Let's find which pressure brings the Fermi velocity of AlNi3 (Fm-3m) to 3.027 ×10⁵ m/s, within 0.007 ×10⁵ m/s. The calculations use WC in SIESTA. We can only run the calculation at a fixed set of settings, namely 0, 3, 6 and 12 GPa.

The first run, at 3 GPa, gives 3.066 ×10⁵ m/s.

We're above the target, and from one run we can't see which way to go. The next run, at 12 GPa, gives 3.170 ×10⁵ m/s.

A straight line through the last two results hits the target at roughly -0.4 GPa. The nearest setting to that is 0 GPa, which gives 3.028 ×10⁵ m/s.

This is close enough to the target of 3.027 ×10⁵ m/s, and we can stop.